# Finding the pressure that gives NbVWS8 (Cm) its target volume per atom

The question for NbVWS8 (Cm) is at which pressure its volume per atom reaches 24.3 Å³, within 0.1 Å³. We answer it with rev-vdW-DF2 calculations in VASP 6.6.1. The choice is restricted to the settings we can actually run, which are 0, 1, 2 and 3 GPa.

First up is 0 GPa, giving 27.0 Å³. So far the result is too high. We know that pressure lowers the volume per atom, so that points to 2 GPa as the next setting. It gives 24.9 Å³. From the last two runs, a linear estimate lands at about 2.6 GPa. The closest setting we can use is 3 GPa. Result: 24.3 Å³. The search ends here, since this is within the tolerance. Total: three runs.